The question is at which biaxial strain in the (001) plane the density of W2Se3S (P2/m) equals 9.8 g/cm³, to within 0.1 g/cm³. It is answered by GFN1-xTB calculations carried out in tblite. Runs are available only at the following settings: -1, 0, +1 and +2 %.

The initial calculation at 0 % yields 9.6 g/cm³. As stretching a crystal usually lowers its density, a value that is too low indicates on which side to continue. The next run uses −1 % and yields 9.8 g/cm³. This meets the target within the tolerance, which concludes the search.